The band gap of 8 crystals of three elements is calculated one candidate after another with PBE+D3 in CP2K 2026.2, until one is within 0.200 eV of 2.633 eV. The crystal structures had been relaxed with LDA before these calculations. Each candidate is listed below with its known mean atomic mass.

| candidate | structure | mean atomic mass (u) |
|---|---|---|
| Ag3AuS2 | R32 | 97.5 |
| CuAsS | Pnma | 56.8 |
| BaCO3 | Pnma | 39.5 |
| Ca2Au2Pb | P4/mbm | 136.3 |
| Zn4SeS3 | P3m1 | 54.6 |
| Li6MgCl8 | Fm-3m | 23.3 |
| LaAlO3 | R-3c | 42.8 |
| ZnHgSe2 | P3m1 | 106.0 |

Earlier results for crystals of three elements show that those with a higher mean atomic mass mostly have a smaller band gap. This was used to guide the choice. The first calculation is for LaAlO3 and gives 3.938 eV. Since the value is too high, the next candidate should have a higher mean atomic mass. CuAsS (56.8 u) is chosen and gives 0.000 eV. From the last two results, a linear estimate gives roughly 47.4 u for the mean atomic mass. The candidate left that comes nearest is Zn4SeS3 (54.6 u). It gives 1.796 eV. Based on the results and the rule used to guide the search, the crystal sought should have a mean atomic mass between 42.8 u and 54.6 u. None of the remaining candidates falls within these limits, so the search was stopped. The nearest value came from Zn4SeS3 (1.796 eV).